# Minimum direct gap across crystals of space group Pmn2_1: a search for a target value

Among 9 crystals of space group Pmn2_1, we look for a minimum direct gap of 8.895 eV within 0.100 eV, computing each candidate with G0W0@PBE in VASP. The crystal structures stem from an earlier relaxation with PBEsol.

The following table gives the known mean atomic mass of each candidate:

```
candidate,mean atomic mass (u)
Al2SeS,41.25
Ga2SeS,62.62
OsSnSe,129.30
OsSnTe,145.51
OsSnS,113.67
Al2AsP,39.96
AlHO2,15.00
GaAlN2,31.18
InBN2,38.41
```

Among crystals of space group Pmn2_1, a higher mean atomic mass has mostly gone together with a smaller minimum direct gap in earlier results, and the search makes use of this. For Ga2SeS, the first candidate, we obtain a minimum direct gap of 2.668 eV. Since the result is too low, we go to a lower mean atomic mass: AlHO2, at 15.00 u, gives 8.877 eV. The value meets the target of 8.895 eV within the tolerance, so this crystal is the one we want.